Screening crystals of space group P3m1 for a given density

The aim of this search is a density of 5.297 g/cm³ within 0.100 g/cm³ among 14 crystals of space group P3m1. The density of each candidate was calculated individually with PBE+D3(BJ) in GPAW 26.7.0. The following table lists the mean atomic mass of each candidate, which was known before the search.

```
candidate	mean atomic mass (u)
Nb2VWS8	56
ReMo3Se2S6	69
Na2Al2Se3S	46
MoSnSeS3	65
TiMoTeSe3	85
TiSn3Se3S5	67
Zr2SeS3	60
MgCdSeS	62
Cu2PI	71
Mo3SnSe3S5	67
Nb3WTeSe7	95
Mo4Te2Se5S	89
Ge2TeS3	62
In2Ag2HgS5	81
```

Earlier results for crystals of space group P3m1 show that those with a higher mean atomic mass mostly have a higher density. I used this to guide the choice of the next candidate. Starting with Mo3SnSe3S5, I obtain 5.784 g/cm³. Since the result exceeds the target, the next candidate has a lower mean atomic mass. I took Ge2TeS3 (62 u) and obtained 4.847 g/cm³. The last two results, joined by a straight line, point to a mean atomic mass of about 64 u. Among those left, MoSnSeS3 is closest, at 65 u. It yields 5.281 g/cm³. With this result, the crystal meets the target value 5.297 g/cm³, and no further candidates were needed.